Which of the 11 crystals of space group P-1 has a formation energy of −2.007 eV/atom? A result within 0.100 eV/atom is accepted, and the formation energy is obtained for each candidate separately from PBEsol calculations in GPAW. For all candidates, the mean atomic mass is known in advance. The values are as follows.

| candidate | mean atomic mass (u) |
|---|---|
| Pt4Se3S | 131 |
| Si4GeSn | 51 |
| TiTa2NbO8 | 53 |
| Mg4Zn2CoNiF16 | 27 |
| TaVSe5 | 90 |
| Ta2NbWSe8 | 106 |
| W3Mo | 162 |
| MgMoH2O5 | 22 |
| TiGeSn2O8 | 40 |
| Ge2Sb2Te5 | 114 |
| Zr2HfSnO8 | 51 |

Earlier results for crystals of space group P-1 show a tendency for a higher mean atomic mass to go with a higher formation energy, and this tendency guides the search. A first calculation is made for Ta2NbWSe8, giving −0.535 eV/atom. The value lies above the target. A candidate with a lower mean atomic mass is therefore needed, and Si4GeSn, with 51 u, is calculated, giving 0.054 eV/atom. Against expectation, Si4GeSn has taken the search further from the target. Thus the mean atomic mass alone does not decide the outcome, and further candidates must be tried. Since the result exceeds the target, the next candidate should have a lower mean atomic mass. MgMoH2O5 is chosen (22 u), and −1.934 eV/atom is obtained. Since the target of −2.007 eV/atom is met within the tolerance, this crystal is taken as the answer.